Search of crystals that contain cobalt for a set value of density

A density of 11.553 g/cm³, to within 0.200 g/cm³, is sought among 13 crystals that contain cobalt. Each candidate in turn is calculated with PBEsol in VASP 6.6.1. Each candidate is listed below together with its mean atomic mass, which is already known.

```json
[
  {"candidate": "CoRh3", "structure": "Cmmm", "mean atomic mass (u)": 91.92},
  {"candidate": "CoCu3", "structure": "Cmmm", "mean atomic mass (u)": 62.39},
  {"candidate": "Co2Cu2AsP", "structure": "P4mm", "mean atomic mass (u)": 58.48},
  {"candidate": "Fe2CoAg", "structure": "Pmmm", "mean atomic mass (u)": 69.62},
  {"candidate": "Co5Ni", "structure": "P2/m", "mean atomic mass (u)": 58.89},
  {"candidate": "CoCu2SnSe4", "structure": "Fmm2", "mean atomic mass (u)": 77.58},
  {"candidate": "MgCo3Ni3Sn6", "structure": "Cmm2", "mean atomic mass (u)": 83.80},
  {"candidate": "FeCo2", "structure": "P-3m1", "mean atomic mass (u)": 57.90},
  {"candidate": "FeCoNi2", "structure": "Pmma", "mean atomic mass (u)": 58.04},
  {"candidate": "Ba2CoMoO6", "structure": "P4/mmm", "mean atomic mass (u)": 52.55},
  {"candidate": "Fe2CoNi2Pt3", "structure": "Pmm2", "mean atomic mass (u)": 109.16},
  {"candidate": "Co2CuO4", "structure": "R3m", "mean atomic mass (u)": 35.06},
  {"candidate": "FeCoNi", "structure": "Amm2", "mean atomic mass (u)": 57.82}
]
```

In earlier results for crystals that contain cobalt, a higher density was mostly found where the mean atomic mass was higher. This relation, limited to crystals that contain cobalt, is used to select candidates. The first calculation, for Co2Cu2AsP, yields 8.212 g/cm³. The value is too low. A crystal with a higher mean atomic mass is taken next, MgCo3Ni3Sn6 (83.80 u), and gives 8.829 g/cm³. That falls short, so the next candidate is Fe2CoNi2Pt3, with a higher mean atomic mass of 109.16 u. The calculation gives 14.411 g/cm³. A straight line through the last two results puts the target at a mean atomic mass of about 96.18 u. Of the candidates left, CoRh3 comes closest (91.92 u), and it gives 11.552 g/cm³. The search therefore ends here, after four runs, with this crystal as the answer.